Which of 10 platinum-doped crystals has a change in volume per atom of -0.66 %, within 0.07 %? The change in volume per atom is calculated with PET-OMat-S in UPET, one candidate at a time. Earlier calculations provide the distance to the site's neighbours for every candidate, as listed in the table.

| candidate | crystal structure | defect | mean distance to neighbours (Å) |
|---|---|---|---|
| Zr2CuAgSi4 | P-4m2 | Pt-doped, cell of 32 atoms | 2.578 |
| PbSe | rock salt | Pt-doped, cell of 32 atoms | 2.689 |
| MgRh6As4 | P-6m2 | Pt-doped, cell of 33 atoms | 2.579 |
| LaIrSi3 | I4mm | Pt-doped, cell of 25 atoms | 2.435 |
| Al4NiRu3 | Im-3m | Pt-doped, cell of 32 atoms | 2.628 |
| BaHfAl6Ni4 | P6/mmm | Pt-doped, cell of 36 atoms | 2.618 |
| SiC | zinc blende | Pt-doped, cell of 32 atoms | 2.045 |
| Au | fcc | Pt-doped, cell of 27 atoms | 2.920 |
| In3Ag5 | P-3m1 | Pt-doped, cell of 32 atoms | 2.968 |
| Zr4Co7Si6 | Im-3m | Pt-doped, cell of 34 atoms | 2.600 |

Since earlier results for platinum-doped crystals show that those with a larger distance to the site's neighbours mostly have a smaller change in volume per atom, the distance to the site's neighbours of each candidate offered a guide to where its change in volume per atom would lie. For the first candidate, Pt-doped MgRh6As4, the calculated change in volume per atom is 0.51 %. With the value too high, a candidate with a larger distance to the site's neighbours follows. Pt-doped Au, whose distance to the site's neighbours is 2.920 Å, gives -0.65 %. This is the crystal sought, since its result meets the target of -0.66 %.